I searched 14 crystals that contain magnesium for a shear modulus of 104 GPa within 3 GPa. The shear modulus of each candidate was computed individually with PET-OMat-S in UPET. For each candidate, the volume per atom was already available from earlier calculations. These values are as follows.

```
candidate,structure,volume per atom (Å³)
MgAl2O4,spinel,9.7
Mg3PbS4,Pm-3m,20.7
Mg3Sn,Cu3Au type,22.5
Sr2CaMgCu4As4,C2/m,20.6
MgAl4,R-3m,17.6
Mg3Hg3As2P,P-6,21.8
Mg3ZnTe2SeS,Pm,28.4
MgCd2SeS2,P3m1,26.3
Mg4Cu4Se3S5,R3m,21.5
LiMgPdSn,F-43m,17.2
Mg2ZnN2,I4/mmm,12.2
Mg3HgSe2S2,Pmm2,25.9
MgHg2Te3,Imm2,36.0
Mg4ZnCdO6,P-3m1,10.4
```

For crystals that contain magnesium, earlier results indicate that the shear modulus is mostly lower where the volume per atom is larger. I chose the candidates accordingly. I began with MgCd2SeS2, which gave 17 GPa. To bring the value up, I chose MgAl2O4, whose volume per atom is smaller at 9.7 Å³. Its result was 102 GPa. This crystal is the one that was sought, and the search ended after two runs.